Matching a target band gap among crystals that contain potassium

Which of 14 crystals that contain potassium has a band gap of 2.6 eV, within 0.3 eV? The band gap is calculated with r2SCAN in VASP, one candidate at a time.

The formation energy of each candidate is known from earlier calculations:

| candidate | structure | formation energy (eV/atom) |
|---|---|---|
| KTlPb2I6 | Amm2 | -1.100 |
| KAu2BN2 | I4/mmm | 0.320 |
| CsRb2KZr2F12 | P3m1 | -3.689 |
| Rb2KInF6 | Fm-3m | -2.992 |
| K2O | rutile | -1.120 |
| KNbZnWO6 | F-43m | -2.176 |
| CsKNa2Au4 | Pmmm | -0.284 |
| KTlCl2 | P-3m1 | -1.668 |
| K4ZnP2 | C222_1 | -0.508 |
| KTiO3 | P4mm | -2.445 |
| RbKBa5Sr | Amm2 | 0.124 |
| KFeBr4 | P4/mmm | -1.110 |
| KHgS | C2/m | -0.780 |
| KAsF6 | R-3 | -2.644 |

The choice is guided by a trend seen earlier for crystals that contain potassium. Those with a higher formation energy mostly show a smaller band gap.

The search begins with KAsF6, whose band gap is 6.3 eV. The result is too high. We move to a crystal with a higher formation energy, KTlPb2I6 (-1.100 eV/atom), which gives 2.7 eV. So this crystal meets the target 2.6 eV, and no further candidates need to be checked.